**A crystal with the wanted band gap among crystals that contain gallium**

Goal: find which of 17 crystals that contain gallium has a band gap of 0.4 eV, within 0.1 eV. Candidates are calculated one at a time with PBE+D3(BJ) in VASP. Structures come from an earlier relaxation with PBEsol. The mean atomic mass is available for all candidates:

| candidate | structure | mean atomic mass (u) |
|---|---|---|
| AlGa2SbAs2 | Imm2 | 73.01 |
| LaGaO3 | R-3c | 51.33 |
| Ga2InSb2As | P3m1 | 95.45 |
| GaIn3SbP3 | Pmm2 | 78.61 |
| AlGa2In2As5 | R3m | 77.07 |
| Al2GaInN4 | Pm | 36.82 |
| Li3AlGa2SO5 | P1 | 24.94 |
| ZnGa4CdO8 | F-43m | 41.76 |
| Al2GaInN4 | P1 | 36.82 |
| InGaZnO4 | R3m | 44.85 |
| Al2GaAsN2 | Cm | 37.77 |
| Al3GaInAs5 | Imm2 | 64.01 |
| GaBSbAs | R3m | 69.30 |
| Al2GaAs3 | Imm2 | 58.08 |
| AlGa4As4P | I-4m2 | 63.65 |
| La4AlGa3O12 | R-3 | 49.19 |
| GaAs | zinc blende | 72.32 |

Earlier results for crystals that contain gallium show that those with a higher mean atomic mass mostly have a smaller band gap. This guides the choice. The first candidate is La4AlGa3O12, with a band gap of 4.2 eV. Since the value is too high, we pick GaIn3SbP3, whose mean atomic mass is higher at 78.61 u. The result is 0.0 eV. A straight line through the last two results meets the target at a mean atomic mass of about 75.81 u, so we calculate AlGa2In2As5, the nearest remaining at 77.07 u, and get 0.0 eV. Below target. The next candidate, AlGa2SbAs2, has a lower mean atomic mass of 73.01 u and gives 0.4 eV. This is the crystal that was looked for, and the search ends.